# Looking through manganese vacancies for a given defect formation energy

I am looking for a crystal among 10 manganese vacancies whose defect formation energy is 0.501 eV, within 0.080 eV. Each candidate is calculated in turn with PBE in VASP.

Earlier calculations provide the outward shift of the neighbours for all candidates, listed here.

```
candidate,crystal structure,defect,mean outward shift of neighbours (Å)
La2MnFeSi2,P-4m2,"Mn vacancy, cell of 23 atoms",-0.24
VMnB4,Pmmm,"Mn vacancy, cell of 23 atoms",-0.03
CaMn2O4,C2/c,"Mn vacancy (site 1 of 2), cell of 27 atoms",0.42
TiMnO3,R-3,"Mn vacancy, cell of 39 atoms",0.16
MnF2,P4_2/mnm,"Mn vacancy, cell of 23 atoms",0.26
Mg2Mn2N,P4/mmm,"Mn vacancy (10-fold site), cell of 29 atoms",0.04
Mn2CoCuSb2,R3m,"Mn vacancy (4-fold site), cell of 23 atoms",0.00
MnPt3,Cu3Au type,"Mn vacancy, cell of 31 atoms",-0.03
Sc2MnSe4,spinel,"Mn vacancy, cell of 27 atoms",0.01
MnZn,CsCl type,"Mn vacancy, cell of 31 atoms",-0.17
```

The choice is guided by earlier results for manganese vacancies. In these, crystals with a larger outward shift of the neighbours mostly also have a higher defect formation energy.

1. The Mn vacancy in TiMnO3 is calculated first and gives 1.967 eV.
2. Above target. The next choice is the Mn vacancy in MnZn, with a smaller outward shift of the neighbours of -0.17 Å, giving 0.498 eV.

So this is the crystal that fits the target of 0.501 eV. The search ends after two runs.